### Screening crystals of space group Pmm2 that contain antimony for a target density of states near the Fermi level

Among 9 crystals of space group Pmm2 that contain antimony, one with a density of states near the Fermi level of 0.40 states/eV per atom to within 0.02 states/eV per atom is sought. Candidates are calculated one after another, using PBEsol in GPAW. The calculations used structures previously relaxed with PBE.

Known values of the mean atomic mass are available for all candidates and are given in the following table.

| candidate | mean atomic mass (u) |
|---|---|
| AlIn3SbN3 | 66.90 |
| ZnGeSbP | 72.69 |
| AlGaSbN | 58.12 |
| In3Ni3Sb2 | 95.51 |
| InBSbAs | 80.58 |
| KLaPt2Sb2 | 135.28 |
| In3Cu3Sb2 | 97.33 |
| In3Au3Sb2 | 147.36 |
| In3Ag3Sb2 | 113.95 |

For crystals of space group Pmm2 that contain antimony, earlier results indicate that the density of states near the Fermi level is mostly higher where the mean atomic mass is higher. This trend is used to select the next candidate.

Starting with ZnGeSbP, the calculated density of states near the Fermi level is 0.18 states/eV per atom. This is below the target, so a crystal with a higher mean atomic mass is taken next: In3Ag3Sb2, with a mean atomic mass of 113.95 u. It gives 0.41 states/eV per atom. The result agrees with the target of 0.40 states/eV per atom within the tolerance, and this crystal is therefore the one that was sought.